Setting the strain normal to the plane of In5Cl9 (R-3c) by variation of biaxial strain in the (0001) plane

For In5Cl9 (R-3c), the biaxial strain in the (0001) plane was sought at which the strain normal to the plane equalled 0.82 % to within 0.10 %. The strain normal to the plane was calculated with PET-OMAD-S using UPET. Runs were possible only at the following settings: -2.4, -1.2, +1.2 and +2.4 %.

At +1.2 %, the initial calculation yielded −0.42 %.

The current value was too low, and because a crystal that is stretched in a plane usually gets thinner across it, the search turned to the side this implied. At −1.2 % the result was 0.80 %. As this was within the tolerance, the search stopped at that point.